## Finding the biaxial strain in the (0001) plane for a set mean nearest-neighbour distance in GaInS3 (R3c)

Here, r2SCAN calculations in the unnamed code locate the biaxial strain in the (0001) plane that gives GaInS3 (R3c) a mean nearest-neighbour distance of 2.444 Å to within 0.003 Å. Runs are possible at -3, -1.5, 0, +1.5 and +3 % only.

Starting at 0 %, the calculation gives 2.414 Å.

The value so far is too low. Since stretching a crystal usually moves its atoms apart, the search moves to +3 %, which gives 2.443 Å. The value falls within the tolerance of the target, which ends the search.